At which pressure does the volume per atom of NbSnS2 (P6_3/mmc) come to 19.689 Å³, within 0.070 Å³? Runs with r2SCAN in VASP 6.6.1 were made to find out. The set of settings was fixed in advance at 0, 1.5, 3, 4.5 and 6 GPa, so runs could be made at these values only.

At 0 GPa, the first run gave 21.016 Å³. The result up to this point was too high, and pressure lowers the volume per atom. The search therefore went on with 1.5 GPa, which gave 20.642 Å³.

A straight line through the last two runs reached the target at about 5.3 GPa. The nearest setting available, 6 GPa, gave 19.704 Å³. With this the target was reached within the tolerance. The search took three runs in total.